### Search among crystals of space group C2 for a given formation energy

Among 12 crystals of space group C2, the workflow seeks one with a formation energy within 0.100 eV/atom of -2.876 eV/atom, calculating the formation energy with MACE-MPA-0 in MACE 0.3.16 for one candidate at a time.

The mean nearest-neighbour distance of every candidate is known from earlier calculations and is listed below.

```json
[
  {"candidate": "TiSiO4", "mean nearest-neighbour distance (Å)": 1.7070},
  {"candidate": "Cu4PdSn", "mean nearest-neighbour distance (Å)": 2.6611},
  {"candidate": "YSc4GaN6", "mean nearest-neighbour distance (Å)": 2.2221},
  {"candidate": "HfTiSi6O16", "mean nearest-neighbour distance (Å)": 1.6499},
  {"candidate": "InB3O6", "mean nearest-neighbour distance (Å)": 1.4500},
  {"candidate": "Y2TaNbO8", "mean nearest-neighbour distance (Å)": 1.9806},
  {"candidate": "ZrHf2Si2SnO12", "mean nearest-neighbour distance (Å)": 1.7716},
  {"candidate": "Zn2HgO3", "mean nearest-neighbour distance (Å)": 2.0526},
  {"candidate": "Al2Ga2In2SbAs5", "mean nearest-neighbour distance (Å)": 2.5437},
  {"candidate": "KLiTaNbO6", "mean nearest-neighbour distance (Å)": 2.0562},
  {"candidate": "AlGaCu2Se2S2", "mean nearest-neighbour distance (Å)": 2.3418},
  {"candidate": "Na2BiSbO4", "mean nearest-neighbour distance (Å)": 2.1508}
]
```

Within crystals of space group C2, candidates with a larger mean nearest-neighbour distance have mostly shown a higher formation energy in earlier results, which directs the selection.

The first candidate is AlGaCu2Se2S2, with a formation energy of -0.628 eV/atom.

The result lies above the target, so the search moves to a smaller mean nearest-neighbour distance. HfTiSi6O16, at 1.6499 Å, gives -3.043 eV/atom.

The linear estimate from the last two results is a mean nearest-neighbour distance of about 1.6977 Å. The closest candidate left is TiSiO4, at 1.7070 Å, which gives -3.051 eV/atom.

The result for TiSiO4 moved away from the target, against the rule of thumb, so mean nearest-neighbour distance is not all that counts. The search continues. Next, with a larger mean nearest-neighbour distance: ZrHf2Si2SnO12 (1.7716 Å), giving -2.888 eV/atom.

This is the crystal being looked for. The search ends after four runs.